# Screening crystals that contain tin by effective hole mass

Among 10 crystals that contain tin, we look for an effective hole mass of 1.134 mₑ, within 0.040 mₑ. Calculations with r2SCAN+rVV10 in VASP 6.6.1 test the candidates one after another. Structure relaxation was done separately, with rev-vdW-DF2.

Below is the minimum direct gap of each candidate, taken from earlier calculations.

```json
[
  {"candidate": "MgSnO2 (P4mm)", "minimum direct gap (eV)": 2.42},
  {"candidate": "GeSnS2 (Pmc2_1)", "minimum direct gap (eV)": 1.37},
  {"candidate": "SnBiSbTe4 (P2_1/m)", "minimum direct gap (eV)": 0.39},
  {"candidate": "SnS (Cmcm)", "minimum direct gap (eV)": 0.91},
  {"candidate": "PtSn2Se2S4 (P-3m1)", "minimum direct gap (eV)": 1.44},
  {"candidate": "GeSnS2 (Pmn2_1)", "minimum direct gap (eV)": 1.30},
  {"candidate": "CdSn3O4 (P4mm)", "minimum direct gap (eV)": 1.39},
  {"candidate": "Sn2BiSb3Te8 (Pm)", "minimum direct gap (eV)": 0.30},
  {"candidate": "BaSnO2 (P4mm)", "minimum direct gap (eV)": 1.36},
  {"candidate": "ZrSn3Se5S3 (P3m1)", "minimum direct gap (eV)": 1.22}
]
```

A rule from earlier results applies to crystals that contain tin. Those with a larger minimum direct gap mostly have a larger effective hole mass. So the minimum direct gap guides the choice.

For GeSnS2 (Pmc2_1), the first candidate, the calculation gives 0.599 mₑ.

The value is below the target. Next is MgSnO2, with a larger minimum direct gap of 2.42 eV. It gives 1.677 mₑ.

Above target, so the search turns to a smaller minimum direct gap. PtSn2Se2S4 has 1.44 eV and gives 1.115 mₑ.

The result matches 1.134 mₑ within the tolerance. The search among the crystals stops here.